## Finding the biaxial strain in the (10-10) plane at which Zn2GeSnO6 (R3) reaches a target minimum direct gap

To determine at which biaxial strain in the (10-10) plane the minimum direct gap of Zn2GeSnO6 (R3) comes to 1.27 eV (within 0.01 eV), we performed a series of PBEsol calculations with VASP 6.6.1. Runs can be carried out only at -0.8, 0, +0.8 and +1.6 %, with no intermediate settings.

Starting at 0 %, we obtain 1.38 eV. This is too high, and since a single run does not show which direction to take, a second run was made at -0.8 %, giving 1.45 eV. From a straight line through the last two points, the target should lie at roughly +1.26 %. The run at +1.6 %, the nearest setting available, yields 1.16 eV. The linear estimate based on the last two runs is about +0.69 %, and the closest setting that can be used, +0.8 %, gives 1.27 eV. The value is within the tolerance, which ends the search.